## Looking for the right elastic constant C11 among crystals of the ReO3 type

We're looking among 11 crystals of the ReO3 type for one with an elastic constant C11 of 208 GPa, to within 20 GPa. We work through them one by one, using PBEsol in VASP 6.6.1. From earlier calculations we already know the mean nearest-neighbour distance for every candidate. The table lists them.

\begin{tabular}{lr}
\hline
candidate & mean nearest-neighbour distance (Å) \\
\hline
AlF3 & 1.80 \\
ScF3 & 2.01 \\
MoO3 & 1.90 \\
ReO3 & 1.88 \\
Au3N & 2.12 \\
WS3 & 2.32 \\
BiF3 & 2.26 \\
YBr3 & 2.75 \\
YH3 & 2.11 \\
WO3 & 1.90 \\
TcO3 & 1.86 \\
\hline
\end{tabular}

Looking at earlier results for crystals of the ReO3 type, we see that a larger mean nearest-neighbour distance usually comes with a lower elastic constant C11. That tells us where to look. Our first calculation is for ReO3, and it gives 659 GPa. The value being too high, the search turns to BiF3, which has a larger mean nearest-neighbour distance (2.26 Å). Its calculated value is 182 GPa. Since the result is below the target, we pick Au3N with its smaller mean nearest-neighbour distance of 2.12 Å. That gives 209 GPa. This one meets the target of 208 GPa within the tolerance, which makes it the crystal we were after.